**Setting the lattice parameter c of TiAlBi2O6 (P4/mmm) by adjusting the pressure**

This page records a search for the pressure at which the lattice parameter c of TiAlBi2O6 (P4/mmm) comes to 7.7156 Å, with a tolerance of 0.0040 Å. All runs use PBEsol in SIESTA 5.4.2. The runs are restricted to 0, 1.5, 3 and 6 GPa. No other settings can be used.

Starting at 6 GPa, the result is 7.6353 Å.

So far the result is too low, and we know that pressure usually shortens the lattice parameters. That points to 1.5 GPa as the next setting. It gives 7.6947 Å.

A straight line through the last two runs reaches the target at about -0.1 GPa. The nearest available setting is 0 GPa, which gives 7.7167 Å.

That is within the tolerance, and the search is complete.